### Locating a target mean nearest-neighbour distance within crystals of space group R3m

Among 11 crystals of space group R3m, one with a mean nearest-neighbour distance of 2.41 Å, within 0.03 Å, is sought. The mean nearest-neighbour distance is calculated for one candidate at a time at the SevenNet-l3i5 level with SevenNet. Known values of the mean atomic mass are given for all candidates in the following table.

```
candidate	mean atomic mass (u)
Ga5As3P2	63.53
ZrSiC2	35.83
ScGaCuO4	34.60
HfTi2Cr2N5	44.83
GaPd5Pb	115.57
TiSiC2	24.99
LiGaTe2	82.97
HfTiPb2O6	73.68
Nb2Co9Mo	67.68
HfSiC2	57.65
Zn5Hg2TeS6	74.86
```

The choice of candidates is guided by earlier results for crystals of space group R3m, in which those with a higher mean atomic mass mostly show a larger mean nearest-neighbour distance. Calculation of the first candidate, HfTi2Cr2N5, gives 2.12 Å. The result lies below the target, and the next candidate is therefore HfTiPb2O6, whose mean atomic mass is higher at 73.68 u. A value of 2.07 Å is obtained. The value obtained for HfTiPb2O6 does not follow the expected trend, suggesting that factors other than mean atomic mass play a role. Further candidates are calculated. As the result is too low, LiGaTe2 is calculated next, its mean atomic mass of 82.97 u being higher. It yields 2.64 Å. Linear estimation based on the last two results indicates a mean atomic mass of roughly 79.22 u. The candidate nearest to this, Zn5Hg2TeS6 at 74.86 u, results in 2.42 Å. With this value, the target of 2.41 Å is reached, and this crystal was taken as the answer after four runs.